# Cu2O (Pn-3m): pressure required for a target density

The task is to find the pressure that brings the density of Cu2O (Pn-3m) to 6.35 g/cm³, within 0.03 g/cm³, with r2SCAN calculations in VASP. Calculations are available only at 0, 4, 8 and 16 GPa.

The first run, at 0 GPa, gives 6.16 g/cm³.

It is known that pressure raises the density. As the current value is too low, the next run uses 8 GPa and gives 6.50 g/cm³.

A straight line through the last two runs reaches the target at about 4.5 GPa. The nearest available setting, 4 GPa, gives 6.34 g/cm³.

With this value inside the tolerance, no further runs are needed.